The aim is to find, among 14 crystals that contain silver, one whose elastic constant C44 equals 56.15 GPa within 2.00 GPa. Candidates are calculated one at a time with PBEsol, using the unnamed plane-wave code. Earlier calculations provide the formation energy of each candidate, listed as follows.

```
candidate            formation energy (eV/atom)
AgRhIr2 (P3m1)                           0.1482
AgAuSn (I4/mmm)                         −0.1316
AlAg (R-3m)                             −0.0751
AlCd2AgSe4 (I-42m)                      −0.5708
GaInAg2Se4 (I-4)                        −0.3899
Al3AgAs2Se2 (P-4m2)                     −0.4871
NaCdAgSiS4 (I-4)                        −0.6755
CuAgRu (P3m1)                            0.3419
TaAgPtRu (F-43m)                        −0.1470
AlCu2Ag (Heusler)                       −0.0890
SrZn2Ag (P4/mmm)                        −0.0612
Zn2AlAgSe4 (I-42m)                      −0.6138
TaAg4 (I4/m)                             0.3244
GaAgSe2 (I-42d)                         −0.4119
```

Earlier results for crystals that contain silver link a higher formation energy to a higher elastic constant C44 in most cases, and the candidates are chosen accordingly. The first candidate is GaInAg2Se4, with a calculated elastic constant C44 of 21.74 GPa. This is below the target, so a crystal with a higher formation energy is next: SrZn2Ag, with −0.0612 eV/atom. It gives 26.07 GPa. Since the result falls short of the target, the next candidate has a higher formation energy. This is CuAgRu (0.3419 eV/atom), which gives 57.44 GPa. This crystal is therefore the one sought, found after three runs.